# The minimum direct gap of SiGe5N8 (R-3m) as a function of shear strain between [11-20] and [1-100]: work so far

The question for SiGe5N8 (R-3m) is at which shear strain between [11-20] and [1-100] its minimum direct gap reaches 1.76 eV, within 0.03 eV. We answer it with PBEsol calculations in GPAW 26.7.0. The setup allows runs at 0, +2.25, +4.5 and +6.75 % only, and nothing in between.

The first run, at 0 %, gives 2.11 eV.

The first run already used the setting at the end of the range, and its value came out too high. Only settings on one side remain, so the next run used +4.5 %, which gave 1.76 eV.

The value is within the tolerance, and we stopped the search at this point, after two runs in total.